**A target formation energy among crystals of space group Fmm2 that contain arsenic**

Calculations with PBEsol in Quantum ESPRESSO are used, one candidate at a time, to find which of 8 crystals of space group Fmm2 that contain arsenic has a formation energy of -0.148 eV/atom to within 0.004 eV/atom.

The table below lists the volume per atom of each candidate, taken from earlier calculations.

```
candidate	volume per atom (Å³)
Ga6Cu2As3PTe4	24.359
Al2Ga2AsP3	20.863
In8AsP7	25.753
Al2GaInSb2As2	26.973
Al2Ga2Sb3As	27.180
AlIn3Sb2As2	29.806
Al3InSb2As2	27.080
Ga6Cu2AsP3Te4	23.629
```

For crystals of space group Fmm2 that contain arsenic, earlier results indicate that a larger volume per atom usually comes with a higher formation energy. The search uses this as a guide.

For Al2Ga2AsP3, the first candidate, the formation energy comes out as -0.456 eV/atom.

Since the value is too low, a crystal with a larger volume per atom is chosen next. This is AlIn3Sb2As2, with 29.806 Å³, and it gives -0.146 eV/atom.

This crystal is therefore the one that was sought.